Here the aim is to adjust the strain along [010] under uniaxial stress until the transverse strain of PtIrSiGe (Pmn2_1) comes within 0.06 % of -0.35 %. Each run is a calculation with PBE in CP2K. Only the settings -2, -1, +1 and +2 % are available for the calculations.

To begin with, we try -1 %, and the result is 0.32 %. Our result is too high, and we use what is known to decide the next step. As a crystal that is stretched in one direction usually shrinks across it, the appropriate setting is +1 %. With it we obtain -0.31 %. Since this value is close enough to the target of -0.35 %, the search is complete. It took two runs.